At which biaxial strain in the (0001) plane does the mean nearest-neighbour distance of ZnIn2SiO6 (R-3) reach 1.9105 Å, within 0.0010 Å? This is answered with PET-MAD-S 1.6 calculations in UPET. The accessible settings are limited to 0, +1, +2 and +3 %, and no intermediate values can be run.

A first run at 0 % yields 1.8903 Å. Physically, stretching a crystal usually moves its atoms apart. The value so far being too low, the next run uses +2 % and produces 1.9098 Å. With 1.9098 Å, the run at +2 % meets the target. In total, two runs were made.